The question here is which of 11 crystals that contain gallium has a band gap of 2.65 eV, within 0.10 eV. The band gap is calculated with PBEsol in Quantum ESPRESSO, one candidate at a time. The table below lists the mean nearest-neighbour distance for each candidate, taken from earlier calculations.

```
candidate	structure	mean nearest-neighbour distance (Å)
AlGaSbAs	Cm	2.507
ScGaN2	P4/nmm	2.064
Al3GaSb4	Pm	2.654
Ga2In2SbAs3	R3m	2.544
ScGaInN3	I4mm	2.115
GaInCd4O6	P2/m	2.195
GaInAsP	Pmm2	2.447
YGa3O6	R3	1.967
Ga3B2P4N	R3m	1.998
Al2GaN3	Imm2	1.901
AlGaIn2Sb3As	Amm2	2.627
```

For crystals that contain gallium, earlier results suggest that the mean nearest-neighbour distance and the band gap mostly move in opposite directions: a larger mean nearest-neighbour distance tends to mean a smaller band gap. I chose the candidates with this in mind.

1. The first calculation, for Al2GaN3, gave 3.17 eV.
2. That is too high, so the next candidate has a larger mean nearest-neighbour distance: Ga3B2P4N, with 1.998 Å. It gave 0.00 eV.
3. From the two latest results, a straight line suggests a mean nearest-neighbour distance of roughly 1.917 Å. Among the remaining candidates, YGa3O6 is closest with 1.967 Å. Its result was 2.91 eV.

After three runs, the search has come up empty. Going by the results so far and the rule we used to steer it, the crystal we want should have a mean nearest-neighbour distance between 1.967 Å and 1.998 Å, but none of the remaining candidates falls in that range. The closest we got was YGa3O6, at 2.91 eV.